## Search over isotropic strain for a target energy above the undeformed crystal in BN (P6_3/mmc)

At which isotropic strain does the energy above the undeformed crystal of BN (P6_3/mmc) come to 7 meV/atom, within 3 meV/atom? We answer this with PBEsol runs in the unnamed code. We can run the calculations only at -3, -2.4, -1.8, -1.2 and -0.6 %.

At -2.4 % the calculation returns 38 meV/atom. The current value is too high. Because the energy rises as the crystal is deformed further, the search continues with -1.8 % and gets 21 meV/atom. We continue in the same direction, to -1.2 %, since the last step falls short. Result: 9 meV/atom. That lies close enough to 7 meV/atom, and the search ends after three runs.

The following table collects the runs above in chronological order.

```
strain (%)  energy above the undeformed crystal (meV/atom)
-2.4                                                    38
-1.8                                                    21
-1.2                                                     9
```